The task is to locate the number of layers at which GaS (R3m) reaches a band gap of 2.455 eV, with a tolerance of 0.040 eV. Calculations were done with LDA in GPAW. Relaxation of the crystal structures had been carried out with PBE+D3(BJ) beforehand. Only the following settings can be checked: 1, 2, 3 and 4 layers.

Run 1 was made at 2 layers and gave 1.952 eV. That is too low, and one run does not show which way to go. A second run at 4 layers gives 1.585 eV. Wrong direction. Moving to 1 layer, on the other side, gives 2.438 eV. Since this is within tolerance, the search ends after three runs.